Runs with rev-vdW-DF2 in Quantum ESPRESSO were used to locate the number of layers at which the band gap of PbSe (Cmcm) equals 0.91 eV to within 0.02 eV. We can run the calculations at 1, 2, 3 and 4 layers and at no other setting.

Starting at 3 layers, the result is 0.97 eV. The value is above the target. With a single point the direction is unknown, so I tried 2 layers next, which gives 1.08 eV. This step took the value away from the target, so the next setting is 4 layers, in the other direction. It gives 0.91 eV. This is close enough to 0.91 eV, and the search ends after three runs.